We searched among 11 crystals of space group F-43m for one with an elastic constant C11 of 115 GPa, within 10 GPa, calculating the elastic constant C11 with PBEsol in VASP 6.6.1 for one candidate at a time. Earlier calculations provide the mean nearest-neighbour distance for each candidate, and these values are collected in the following table.

```
candidate  mean nearest-neighbour distance (Å)
Li2AgGe                                 2.6766
Li2GaRh                                 2.5610
CsRbZrI6                                3.1160
AlNiCu2                                 2.4702
Li2AgPb                                 2.8704
MgZnAl4O8                               1.9227
MgTiGaIr                                2.6752
CaMgAl4O8                               1.9479
ZnCoRuGe                                2.5218
KGaIn2                                  3.2187
Li2AgSn                                 2.8064
```

The choice of candidates was guided by earlier results for crystals of space group F-43m, in which a larger mean nearest-neighbour distance mostly goes together with a lower elastic constant C11. We began with CsRbZrI6, for which the calculation yields 16 GPa. This is below the target, so we turned to a crystal with a smaller mean nearest-neighbour distance, namely Li2AgGe (2.6766 Å), which gives 77 GPa. Going by a linear estimate through the last two results, the target lies at a mean nearest-neighbour distance near 2.4029 Å. Among the remaining crystals, AlNiCu2 is closest with 2.4702 Å, and it gives 171 GPa. A straight line through the last two results puts the target at a mean nearest-neighbour distance of about 2.5932 Å. Of the candidates left, Li2GaRh comes nearest, with 2.5610 Å. It gives 116 GPa. This candidate is accordingly the crystal in question, which brought the search to an end.